We ask at which strain along [0001] under uniaxial stress the band gap of Zn2TeSe (R3m) reaches 0.535 eV, within 0.007 eV. We answer this with PBE calculations in ABINIT 10.8.3. The geometries come from an earlier relaxation with r2SCAN. Calculations are available only at 0, +1, +2 and +3 %.

The initial setting is +2 %. It yields 0.489 eV. This is below the target. We probe a second setting, +1 %, to find the trend. The result is 0.535 eV. The target, 0.535 eV, is thus met within the tolerance. In total the search took two runs.